# Screening films that contain germanium by band gap

Among 9 films that contain germanium, I want one whose band gap is 4.2 eV, within 0.2 eV. I run r2SCAN in the unnamed code, one candidate after another.

Earlier calculations give the mean nearest-neighbour distance of each candidate:

| candidate | crystal structure | film | mean nearest-neighbour distance (Å) |
|---|---|---|---|
| HfGe2(100) | – | 8 Å, Ge at the surface | 2.620 |
| Ga2GeTe(110) | I-42d | 16.8 Å | 2.506 |
| GeO2(101) | P4_12_12 | 8.2 Å | 1.754 |
| MgAg2GeTe4(100) | I-42m | 12.7 Å | 2.647 |
| LiGeBO4(100) | I-4 | 9.0 Å | 1.564 |
| Th3LuSi2Ge2(010) | – | 12 Å, Lu at the surface | 2.846 |
| Ag2HgGeSe4(100) | I-42m | 5.9 Å | 2.415 |
| Th3Ge2(101) | P4/mbm | 7.3 Å | 2.899 |
| PdPtGe2(100) | Pmn2_1 | 3.7 Å | 2.520 |

Previous results for films that contain germanium link mean nearest-neighbour distance and band gap. Those with a larger mean nearest-neighbour distance mostly have a smaller band gap, and I choose on that basis.

I start with Ag2HgGeSe4(100). Its band gap comes out at 1.4 eV.

Too low a result was obtained, and the next candidate, LiGeBO4(100), was picked for its smaller mean nearest-neighbour distance of 1.564 Å. Its result is 4.1 eV.

This crystal meets the target. Done after two runs.